**Lattice parameter a of Al3NiCu (P3m1) and the pressure required for a given value**

The lattice parameter a of Al3NiCu (P3m1) is to be brought to 4.0114 Å, within 0.0050 Å, by adjusting the pressure. Each run is a PBEsol calculation in VASP. The available runs are limited to the settings 0, 2.5, 5 and 10 GPa.

A first run at 0 GPa gives 4.0623 Å. Given that pressure usually shortens the lattice parameters, a value that is too high points towards 5 GPa. The run at that setting gives 4.0116 Å. The result meets the target within the tolerance, and the search stops here, after two runs.